At what pressure does the minimum direct gap of Zr3HfO8 (Pmmm) reach 5.84 eV, to within 0.01 eV? We answer this with PBE0 calculations in VASP. The crystal structures had been relaxed beforehand with a different method, PBE. Since calculations could be done at 0, 3, 6 and 9 GPa only, the question must be answered among these values.

We begin at 0 GPa and obtain 5.77 eV. Too low at the outermost setting: the remaining candidates all lie on one side. Moving to 6 GPa, we obtain 5.85 eV.

The result is therefore acceptable and no further runs are needed. For the record, interpolating between the runs gives about 5.25 GPa as the setting for exactly 5.84 eV.